## Setting biaxial strain in the (110) plane to reach a chosen Fermi velocity in Si2Sn (I4/mmm)

The Fermi velocity of Si2Sn (I4/mmm) is to be brought to 12.967 ×10⁵ m/s, within 0.020 ×10⁵ m/s, by adjusting the biaxial strain in the (110) plane. All runs use PBEsol in GPAW. Results can be obtained at -2.25, -1.5, -0.75 and 0 %. Intermediate or additional settings are not available.

The first run, at 0 %, gives 12.525 ×10⁵ m/s. An extreme setting was used for the first run, and the resulting value fell short of the target. The remaining settings all lie on one side of it. Of these, -0.75 % came next and gave 12.699 ×10⁵ m/s.

On a linear estimate from the last two runs, about -1.91 % is required. The run at -2.25 %, closest to this, gives 12.961 ×10⁵ m/s. The value is sufficiently close to the target of 12.967 ×10⁵ m/s, and the search is complete after three runs.